For MoS2 (single layer), we search for the biaxial strain in its plane that brings the minimum optical phonon frequency to 279.94 cm⁻¹, within 0.50 cm⁻¹. Each run uses PBE in CP2K. The available runs use -1.6, -0.8, 0, +0.8 and +1.6 %, and nothing lies in between.

The first run, at 0 %, gives 277.89 cm⁻¹. This is too low, and a single run does not show which way to go. A second run at -1.6 % gives 282.43 cm⁻¹. A linear estimate gives about -0.72 %. Since -0.8 % is the nearest available setting, we run it and get 280.27 cm⁻¹. This lies within the tolerance, so the search stops after three runs.